To find a crystal among 8 point defects in crystals that contain bromine whose maximum gap near the Fermi level equals 0.62 eV within 0.10 eV, we calculated the maximum gap near the Fermi level candidate by candidate using PBEsol in VASP 6.6.1. The following table gives, for each candidate, the distance to the site's neighbours known from earlier calculations.

```
candidate    crystal structure                      defect  mean distance to neighbours (Å)
NaAgBr2                   R-3m   S-doped, cell of 28 atoms                            2.699
Cs6BrCl5                  Cmmm                      10% Se                            3.621
Cs2Mg2I3Br3              P-6m2  Ag-doped, cell of 30 atoms                            2.838
BaSrBrN                    R3m   O-doped, cell of 28 atoms                            2.711
Cs2IBr                  P4/mmm  Se-doped, cell of 32 atoms                            3.757
Cu2HgBr4                 I-42m  Cd-doped, cell of 35 atoms                            2.623
LaBr3                   P6_3/m  Se-doped, cell of 24 atoms                            3.043
LiAg2Br3                  Cmmm  Cd-doped, cell of 24 atoms                            2.889
```

For point defects in crystals that contain bromine, a larger distance to the site's neighbours has mostly been found alongside a larger maximum gap near the Fermi level in earlier results, which informed the order in which candidates were examined.

The first candidate, Cs6BrCl5 with 10% Se, gives a maximum gap near the Fermi level of 3.77 eV.

The value exceeds the target, and we therefore selected Cd-doped Cu2HgBr4, whose distance to the site's neighbours of 2.623 Å is smaller. Its calculation gives 0.66 eV.

With agreement within the tolerance, this crystal is the one sought, found after two runs.